## Finding a crystal with a chosen longitudinal speed of sound among crystals of space group P-3m1

I want to find, among 16 crystals of space group P-3m1, one with a longitudinal speed of sound of 4.75 km/s, within 0.20 km/s. I compute the candidates one after another with PET-MAD-S 1.6 in UPET. Earlier calculations give the following mean nearest-neighbour distance for the candidates.

| candidate | mean nearest-neighbour distance (Å) |
|---|---|
| Ga2InN3 | 2.16 |
| Mg3P2 | 2.58 |
| TaNb2C3 | 2.24 |
| KTlBr2 | 3.32 |
| InAuSn2 | 2.88 |
| HfTa2N3 | 2.21 |
| AuSn2Bi | 2.94 |
| ZrNbN2 | 2.24 |
| AlCu2Pt | 2.58 |
| CuAu3Sn4 | 2.73 |
| Nb2Mo | 2.80 |
| K2AgBr3 | 3.11 |
| BaCd2As2 | 2.86 |
| CsRbZrF6 | 2.24 |
| CsTlBr2 | 3.44 |
| KTlCl2 | 3.17 |

I guide the choice by a trend seen in earlier results for crystals of space group P-3m1: those with a larger mean nearest-neighbour distance mostly have a lower longitudinal speed of sound.

1. I start with BaCd2As2. Its longitudinal speed of sound comes out as 3.72 km/s.
2. The value is below the target. I move to Mg3P2, whose mean nearest-neighbour distance is smaller (2.58 Å), and obtain 6.97 km/s.
3. The linear estimate points to a mean nearest-neighbour distance of about 2.77 Å. I take Nb2Mo, whose mean nearest-neighbour distance of 2.80 Å is nearest among the remaining ones, and get 4.56 km/s.

With this crystal the target is met, and I end the search after three runs.